**The density of crystals of three elements and the search for a target value**

The question is which of 11 crystals of three elements reaches a density of 8.203 g/cm³, to within 0.200 g/cm³. Each candidate is calculated in turn using PBEsol in VASP 6.6.1.

The following table gives the known mean atomic mass of each candidate.

\begin{tabular}{lr}
\hline
candidate & mean atomic mass (u) \\
\hline
AlInO3 (R-3) & 38.0 \\
ZrAsP (Pmc2\_1) & 65.7 \\
GdMgNi4 (F-43m) & 69.4 \\
MnBiO3 (R3) & 62.4 \\
GaNi3C (Pm-3m) & 51.6 \\
SrAlGa (P-6m2) & 61.4 \\
CoNi6Pt (Pmm2) & 75.8 \\
Li2TiO3 (C2/c) & 18.3 \\
Mn2PBr (P3m1) & 55.2 \\
GaAlN2 (Pmmn) & 31.2 \\
MgMn6Ge6 (P6/mmm) & 60.7 \\
\hline
\end{tabular}

The next candidate was chosen using a trend from earlier results for crystals of three elements: a higher mean atomic mass mostly goes with a higher density.

We start with MgMn6Ge6, which gives a density of 7.407 g/cm³.

The value lies below the target. The next candidate, ZrAsP, has a higher mean atomic mass of 65.7 u and gives 6.243 g/cm³.

The result for ZrAsP moved away from the target, against the rule of thumb, so the mean atomic mass is not all that counts. The search continues. Since the value is too low, the next candidate is CoNi6Pt, with a higher mean atomic mass of 75.8 u. Its result is 11.365 g/cm³.

A straight line through the last two results puts the target at a mean atomic mass of about 69.6 u. Of the remaining candidates, GdMgNi4 comes nearest (69.4 u), and it gives 8.347 g/cm³.

This crystal is therefore the one the search was looking for.